There are 10 candidates, all of them crystals of space group Pa-3. We want one with a minimum direct gap of 3.47 eV, accurate to 0.10 eV. The calculations use PBEsol, run in Quantum ESPRESSO. Before starting, we collect the volume per atom of each candidate. These results come from earlier calculations and appear in the table below.

```
candidate  volume per atom (Å³)
SnS2O6                   14.200
MgO2                      9.465
CdO2                     12.502
GaP                      18.333
MgN2O6                   12.007
PtP2                     15.377
ZnN2O6                   11.643
CdTe2                    30.099
MgS2                     18.600
MgTe2                    28.562
```

Earlier results for crystals of space group Pa-3 show a trend. Those with a larger volume per atom mostly have a smaller minimum direct gap. We use this to guide the choice.

1. The search begins with MgTe2, which gives 0.94 eV.
2. The result falls short of the target. The next candidate should have a smaller volume per atom. We take PtP2, whose volume per atom is 15.377 Å³, and obtain 1.56 eV.
3. This is too low. So we choose a crystal with a smaller volume per atom: MgO2, with 9.465 Å³. It gives 4.02 eV.
4. From the last two points, a straight line predicts a volume per atom of roughly 10.787 Å³. The nearest remaining crystal is ZnN2O6, with 11.643 Å³. It yields 3.46 eV.

The tolerance is met. We have found the crystal after four runs.